Finding the right pressure for a chosen minimum direct gap in La2TiPbO6 (R-3)

We look for the pressure that gives La2TiPbO6 (R-3) a minimum direct gap of 2.107 eV, within 0.008 eV. Each run is a PBE calculation in CP2K. Runs were possible at a fixed set of settings only. These were 0, 1.5, 3 and 4.5 GPa.

The first run is at 4.5 GPa. It gives 2.090 eV. With 1.5 GPa, the value is 2.174 eV. This setting comes next because the first run, at one end of the range, gave a value that was too low. Only one side was left to try.

The runs at 1.5 GPa and 4.5 GPa bracket the target. The next run is at 3 GPa, between them. The result is 2.131 eV. No setting hits the target. 3 GPa and 4.5 GPa sit next to each other, and their results bracket 2.107 eV. Both miss by more than the tolerance allows. 4.5 GPa comes closest, at 2.090 eV. Drawing a straight line between them puts the target near 3.9 GPa.